Which of 15 single layers comes to an electron affinity of 5.047 eV, within 0.090 eV, was determined through successive PW91 calculations in SIESTA 5.4.2, one candidate per run.

The band gap of each candidate is known from earlier calculations and is listed in the following table.

```
candidate    band gap (eV)
SbI3                 2.242
Bi2Sb2Te3S3          0.725
GeSe                 1.286
InS                  2.024
PbCl2                3.083
GeSn3Se7S            0.515
GeTe                 0.997
Zr2HfS6              1.156
Al2Cl5F              5.301
HfSe2                0.720
AsI3                 2.183
TiSnS4               0.000
WMoS4                1.672
CrCl3                1.765
CrMoGe2Te6           0.337
```

For single layers, earlier calculations indicate that the electron affinity is mostly smaller where the band gap is larger. The search made use of this.

1. Starting with GeTe, the calculation gives an electron affinity of 3.377 eV.
2. Since the value falls short of the target, the next candidate is TiSnS4, whose band gap is smaller at 0.000 eV. Its result is 6.504 eV.
3. Drawing a straight line through the last two points suggests a band gap of roughly 0.465 eV, and GeSn3Se7S, at 0.515 eV, is the closest candidate left. Its value is 5.544 eV.
4. A straight line through the last two results puts the target at a band gap of about 0.782 eV. Of the remaining candidates, Bi2Sb2Te3S3 comes closest with 0.725 eV, and it gives 4.860 eV.
5. The result lies below the target, and the search moves to a smaller band gap. For HfSe2 (0.720 eV) the calculation yields 4.976 eV.

Its result meets the target of 5.047 eV within the tolerance, which identifies it as the crystal sought.